At what strain along [0001] under uniaxial stress does the band gap of AlCuO2 (R-3m) come to 2.01 eV, within 0.02 eV? Calculations with LAK in VASP will settle this. It is worth stating the constraint explicitly: the only settings available for runs are -2, -1, 0, +1 and +2 %.

The first calculation is done at -2 %. It gives 2.43 eV. With the first run at one end of the range and its value too high, there is only one direction left to search. -1 % comes next and yields 2.33 eV. The straight line through the two most recent results crosses the target close to +2.2 %. So we run at +2 %, the nearest setting, and get 2.01 eV. That lies within the tolerance of the target, so the search ends here.